Searching crystals that contain manganese for a target net spin moment per atom

Here the aim was a net spin moment per atom of 0.291 μB, within 0.030 μB, among 8 crystals that contain manganese. Each candidate was calculated in turn at the PBE level in the unnamed plane-wave code. Values of the density of states at the Fermi level from earlier calculations are available for all candidates and are collected in the table below.

<table>
<tr><th>candidate</th><th>structure</th><th>DOS at the Fermi level (states/eV per atom)</th></tr>
<tr><td>Mn3Ru3AsP2</td><td>P-62m</td><td>0.53</td></tr>
<tr><td>Mn3CoTe4</td><td>C2/m</td><td>0.52</td></tr>
<tr><td>Mn3Cu3AsP2</td><td>P-62m</td><td>0.64</td></tr>
<tr><td>MnW</td><td>Cmmm</td><td>0.82</td></tr>
<tr><td>TiMn2MoO6</td><td>R3</td><td>0.36</td></tr>
<tr><td>MnCoO3</td><td>R3c</td><td>0.40</td></tr>
<tr><td>Ba2MnSnO6</td><td>P4/mmm</td><td>0.15</td></tr>
<tr><td>Ba2HfMnO6</td><td>P4/mmm</td><td>0.12</td></tr>
</table>

Among crystals that contain manganese, a higher density of states at the Fermi level has mostly gone with a larger net spin moment per atom in earlier results. The search was guided by this relation. We began with Mn3CoTe4, whose net spin moment per atom comes out as 0.348 μB. Being too high, the value calls for a lower density of states at the Fermi level. For MnCoO3, with 0.40 states/eV per atom, the result is 0.800 μB. The result for MnCoO3 moved away from the target, contrary to the rule of thumb, so the density of states at the Fermi level is evidently not the only factor. The search continues. Next, Ba2HfMnO6 was chosen for its lower density of states at the Fermi level of 0.12 states/eV per atom, since the previous value was too high. It yields 0.300 μB. At 0.300 μB, Ba2HfMnO6 satisfies the condition.